The task: find the biaxial strain in the (100) plane that gives TaAlO4 (Cmmm) a maximum zone-centre phonon frequency without LO shift of 817 cm⁻¹, within 2 cm⁻¹. We use PBE in VASP. Only the settings -1, 0, +1 and +2 % are available for a run, and the search stays within them.

The first run, at 0 %, gives 821 cm⁻¹. This is too high, and a single run does not show which way to go. A second run at +2 % gives 803 cm⁻¹.

The target lies between the results at 0 % and +2 %, so the next run is at +1 %, between them. It gives 811 cm⁻¹. The target of 817 cm⁻¹ lies between the results for 0 % and +1 %, two neighbouring settings, but neither result falls within the tolerance. The closest is 0 %, with 821 cm⁻¹. A straight line between the two results reaches the target at about +0.4 %.